Find, among 15 crystals of space group Cm, one with a transverse speed of sound of 2.579 km/s within 0.100 km/s. Each candidate is calculated in turn with MACE-MPA-0 in MACE 0.3.16. Start from volume per atom, known for each candidate from earlier calculations.

| candidate | volume per atom (Å³) |
|---|---|
| HfTi3VN5 | 9.87 |
| Al2InSb2As | 29.34 |
| Sc3AlGaInN6 | 10.94 |
| Cs2Y2Hg2Se3S3 | 31.65 |
| AlGaIn2AsP3 | 24.26 |
| BaSrAlGa7 | 22.46 |
| VMn3Al2B4 | 9.34 |
| HfSiN2O | 14.31 |
| HfTaNbN3 | 11.05 |
| Al3GaInAs3P2 | 23.39 |
| Ga2In4AsP5 | 25.17 |
| Cd6TeSe5 | 31.31 |
| Zn3CdHg2S6 | 23.37 |
| GaIn4Sb4As | 33.42 |
| Al5CoNi | 13.82 |

Earlier results for crystals of space group Cm show volume per atom and transverse speed of sound mostly moving in opposite directions: a larger volume per atom, a lower transverse speed of sound. The next candidate is chosen accordingly. First, Sc3AlGaInN6. Its transverse speed of sound comes out as 4.533 km/s. This is too high, so a crystal with a larger volume per atom comes next: Ga2In4AsP5, with a volume per atom of 25.17 Å³. It gives 2.601 km/s. This is the one looked for. It agrees with 2.579 km/s within the tolerance.